At what biaxial strain in the (0001) plane does the mean nearest-neighbour distance of ZrSiC2 (R3m) reach 2.001 Å within 0.001 Å? Runs with PBE in GPAW 26.7.0 settle this. Calculations are available only at 0, +1.5, +3 and +4.5 %, so the answer must be chosen from these settings.

A first calculation at +1.5 % yields 1.992 Å. The value so far is too low. Since stretching a crystal usually moves its atoms apart, the next run uses +3 %, which gives 2.001 Å. This agrees with the target of 2.001 Å within the tolerance, so the search ends after two runs.